At what biaxial strain in its plane does the film height of WMoO6 (single layer) reach 6.28 Å, within 0.01 Å? Calculations with PBEsol in Quantum ESPRESSO are used to answer this. The available settings are limited to -1.5, -0.75, 0, +0.75 and +1.5 %.

The search begins at 0 %, with a result of 6.33 Å. The result is too high. With only one point the direction is unknown, so the next run is at -0.75 %, giving 6.38 Å. A linear estimate from the last two runs places the target near +0.75 %. The closest setting that can be run is +0.75 %, and it gives 6.28 Å. This meets the target of 6.28 Å within the tolerance, and no further runs are needed.